**The formation energy of crystals of space group Cm and the search for a match**

We look among 10 crystals of space group Cm for a formation energy of -0.3415 eV/atom, within 0.0700 eV/atom. The formation energy is computed for a single candidate at a time, using PBE in SIESTA. For each candidate, the volume per atom comes from earlier calculations. They are listed here.

```json
[
  {"candidate": "Mg8TeSeS6", "volume per atom (Å³)": 25.302},
  {"candidate": "YGa2N3", "volume per atom (Å³)": 14.050},
  {"candidate": "CoNi6PdSi4Ge4", "volume per atom (Å³)": 13.312},
  {"candidate": "SiSnC", "volume per atom (Å³)": 17.323},
  {"candidate": "LuScIn2N4", "volume per atom (Å³)": 12.963},
  {"candidate": "HfMo2N3", "volume per atom (Å³)": 10.783},
  {"candidate": "Si5Ge4PbC2", "volume per atom (Å³)": 19.443},
  {"candidate": "TaWSi2Ge2", "volume per atom (Å³)": 15.177},
  {"candidate": "In4SbAsP2", "volume per atom (Å³)": 30.042},
  {"candidate": "ZnGeO3", "volume per atom (Å³)": 11.511}
]
```

Earlier results for crystals of space group Cm show a pattern. Those with a larger volume per atom mostly have a higher formation energy. This guides the choice of the next candidate. The first candidate is Si5Ge4PbC2. Its formation energy comes out at 0.3380 eV/atom. Too high. CoNi6PdSi4Ge4 has a smaller volume per atom, namely 13.312 Å³, so it comes next. It gives -0.3602 eV/atom. That is close enough to -0.3415 eV/atom. The search among the crystals ends here.